The band gap of InHgPSe (R3m) depends on the thickness of a film with (11-20) faces. The aim is a value of 0.81 eV, within 0.02 eV. The runs use WC in SIESTA. These calculations start from structures relaxed with HSE06. Calculations are available only at 6.3, 8.4, 10.5 and 12.6 Å.

At 10.5 Å, the first run gives 0.94 eV. This is above the target. A second point is needed to see the trend. At 6.3 Å the value is 1.18 eV. This step went in the wrong direction. A run on the other side, at 12.6 Å, gives 0.82 eV. The tolerance is met. The search took three runs in total.